Cs2LiInCl6 (R-3m): choice of biaxial strain in the (0001) plane for a target volume per atom

PBEsol calculations in VASP are used to find the biaxial strain in the (0001) plane that gives Cs2LiInCl6 (R-3m) a volume per atom of 27.4 Å³. A result within 0.1 Å³ counts as a match. Calculations can be run at -1.6, -0.8, 0, +0.8 and +1.6 % and at no other settings.

The first run, at +1.6 %, gives 28.0 Å³. The last result was too high. The choice of the next setting follows from the fact that stretching a crystal usually gives it more volume. That setting is +0.8 %. It yields 27.7 Å³. A linear estimate from the last two runs puts the target near 0.00 %. The run is made at 0 %, the closest available setting. The result is 27.4 Å³. That is within the allowed distance from 27.4 Å³. The search is complete.